Calculations with r2SCAN in VASP determine the biaxial strain in the (001) plane at which the mean nearest-neighbour distance of TaNb2N3 (Cm) comes to 2.211 Å, within 0.002 Å. The accessible settings are limited to -2.4, -1.6, -0.8 and 0 %.

The search begins at -1.6 %, giving 2.194 Å.

Because stretching a crystal usually moves its atoms apart, a value that is too low calls for a move to 0 %. That setting gives 2.223 Å.

A linear estimate from the last two runs puts the target near -0.66 %. The closest setting available is -0.8 %, which gives 2.212 Å.

The target 2.211 Å is met within the tolerance, which ends the search after three runs.